Question for this entry: which of the 8 sheets that contain selenium reaches an electron affinity of 5.1 eV (within 0.1 eV)? Each candidate gets its own PBE+D3 calculation in SIESTA 5.4.2. Before these runs, the structures were relaxed with PBE+D3(BJ). Here is the band gap of each candidate, as known from earlier work:

```
candidate,form,band gap (eV)
InSe,single layer,1.77
MgSbSe3,single layer,1.08
Ga3In3Se4S2,single layer,1.86
GaSe,single layer,2.19
GeSnSe4,2 layers,0.20
Bi5SbTe8Se,2 layers,0.55
Bi2Se3,2 layers,0.56
Ga5In3Se8,single layer,1.87
```

From what I have seen before for sheets that contain selenium, the electron affinity tends to fall as the band gap rises. I pick candidates on that basis. Candidate 1 is InSe. Result: 4.2 eV. Too low. I moved to Bi2Se3, whose band gap is smaller (0.56 eV), and got 5.1 eV. That matches 5.1 eV within tolerance, so I have my crystal.